This memo reports a search among 12 films with (110) faces that contain nitrogen for one with a band gap of 2.327 eV, to within 0.090 eV. Candidates are calculated one after another with PBEsol using GPAW.

For each candidate, the mean nearest-neighbour distance is already known from earlier calculations:

```
candidate	crystal structure	film	mean nearest-neighbour distance (Å)
TaNb2CN2(110)	I4mm	4.4 Å	2.1386
ScAlN2(110)	P4/mmm	6.4 Å	2.0661
ZrTiN2(110)	P4/mmm	4.4 Å	2.1016
TiMoN(110)	I4_1md	5.9 Å	1.9642
NaNO2(110)	Imm2	8.9 Å	1.5496
Ge2N2O(110)	Cmc2_1	9.8 Å	1.7917
YScInN3(110)	I4mm	7.0 Å	2.2347
Sc2TaN3(110)	–	10 Å, Ta at the surface	2.1372
BN(110)	zinc blende	3.8 Å	1.4823
Al7As5N2(110)	–	14 Å, N at the surface	2.2381
HfTiN2(110)	P4/mmm	4.4 Å	2.1106
ScN(110)	rock salt	9.5 Å	2.1084
```

For films with (110) faces that contain nitrogen, earlier results link a larger mean nearest-neighbour distance to a smaller band gap in most cases. The choice of candidates follows that trend. First up is TaNb2CN2(110), at 0.000 eV. Too low. Moving to a smaller mean nearest-neighbour distance, the next candidate is NaNO2(110) (1.5496 Å), which gives 2.473 eV. The value is above target. A larger mean nearest-neighbour distance should help, so Ge2N2O(110) (mean nearest-neighbour distance 1.7917 Å) was run next and gives 1.980 eV. Search status: closed without a match. Based on the results so far and the rule guiding the search, the wanted crystal should have a mean nearest-neighbour distance between 1.5496 Å and 1.7917 Å. None of the untried candidates falls in that range. The closest result was that of NaNO2(110), at 2.473 eV.